Which of 11 crystals of three elements has a formation energy of −0.3804 eV/atom, within 0.0300 eV/atom? The formation energy is calculated for one candidate at a time with PBE in CP2K. Earlier calculations give the mean nearest-neighbour distance of every candidate. These values are collected in the following table.

| candidate | structure | mean nearest-neighbour distance (Å) |
|---|---|---|
| Ta2SiGe | Pmmm | 2.6239 |
| HfNbGe2 | P4/mmm | 2.6789 |
| Ta2WN3 | P-62m | 2.0576 |
| SiGeO4 | Imm2 | 1.6505 |
| CoNi3Si8 | Pmmm | 2.3272 |
| Ta3NbC4 | C2/m | 2.2248 |
| Ti2SiGe3 | C222_1 | 2.6041 |
| Al2SbP | P-4m2 | 2.4989 |
| AuPd2Sn | P-6m2 | 2.7672 |
| Si3Ge3N8 | Pm | 1.7750 |
| BaSr3Pb4 | Cm | 3.3627 |

For crystals of three elements, previous results link the two properties. A larger mean nearest-neighbour distance usually comes with a higher formation energy. This guides the choice.

We begin with HfNbGe2, which gives −0.3339 eV/atom. The result exceeds the target. We therefore turn to Ta2SiGe, whose mean nearest-neighbour distance of 2.6239 Å is smaller. Its value is −0.1089 eV/atom. For Ta2SiGe, the value moved the wrong way. So the mean nearest-neighbour distance does not decide the matter alone. The search proceeds. Since the value is too high, the next candidate should have a smaller mean nearest-neighbour distance. For CoNi3Si8 (2.3272 Å), the result is −0.3733 eV/atom. The tolerance is satisfied. The search ends with this crystal.